The linear thermal expansion coefficient at 300 K of crystals with the fcc structure: selection of a crystal with the wanted value

Which of 13 crystals with the fcc structure has a linear thermal expansion coefficient at 300 K of 13 ×10⁻⁶/K, within 1 ×10⁻⁶/K? Candidates are calculated one after another with PET-OMAD-S in UPET 0.3.1.

For each candidate, the bulk modulus from previous calculations is shown in the table below.

```
candidate	bulk modulus (GPa)
Sr	11.6
Rh	274.9
Mn	277.4
Pb	38.9
Au	161.1
Ag	112.6
Ir	385.7
Re	367.6
Ba	6.7
Pt	263.6
Tc	266.3
Fe	300.3
Pd	205.9
```

Earlier results for crystals with the fcc structure show that those with a higher bulk modulus mostly have a smaller linear thermal expansion coefficient at 300 K. This is used to guide the choice of candidates.

1. The first candidate is Ag, with a linear thermal expansion coefficient at 300 K of 17 ×10⁻⁶/K.
2. Since the value is too high, Au is calculated next for its higher bulk modulus of 161.1 GPa. The result is 17 ×10⁻⁶/K.
3. Too high. A higher bulk modulus is chosen next, that of Pt (263.6 GPa), which yields 9 ×10⁻⁶/K.
4. The linear estimate based on the last two results is a bulk modulus of 212.4 GPa. Pd, with 205.9 GPa, is the closest candidate left, and 13 ×10⁻⁶/K is obtained.

The search among the crystals ends here, since this one fulfils the condition.